The task is to find which of 14 crystals that contain potassium reaches a formation energy of -2.6502 eV/atom ±0.1000 eV/atom. Candidates are run one by one with PBEsol in VASP. Earlier calculations give the volume per atom of each candidate:

| candidate | structure | volume per atom (Å³) |
|---|---|---|
| CsKSnN2 | P-4m2 | 25.5 |
| CsKPO3F | Pnma | 18.1 |
| KScTi2O6 | Amm2 | 11.7 |
| K8TiPbO8 | P1 | 19.7 |
| K6Au2Si3Ge5 | Pm | 29.2 |
| KSr2AsCl2 | P-6m2 | 30.9 |
| K3NaIn4Te8 | P422 | 32.5 |
| RbKS | P4/nmm | 32.6 |
| Rb2KTa3B2O12 | Amm2 | 13.3 |
| KNa2P | Heusler | 23.0 |
| K3Cu3P2 | R-3m | 22.5 |
| KHf2FeO6 | Pmmm | 14.0 |
| KHgSb | P6_3/mmc | 33.9 |
| KInP2O7 | C2 | 16.1 |

Among crystals that contain potassium, those with a larger volume per atom have mostly had a higher formation energy in earlier results. That guides which candidate to try. CsKPO3F goes first and gives a formation energy of -2.4738 eV/atom. Since the value is too high, the next candidate is KInP2O7, whose volume per atom is smaller (16.1 Å³). Result: -2.1999 eV/atom. The result of KInP2O7 moved away from the target, so the volume per atom is only part of the picture. Since the value is too high, the next candidate is Rb2KTa3B2O12, whose volume per atom is smaller (13.3 Å³). Result: -2.7094 eV/atom. That is the one, so no further candidates need to be checked.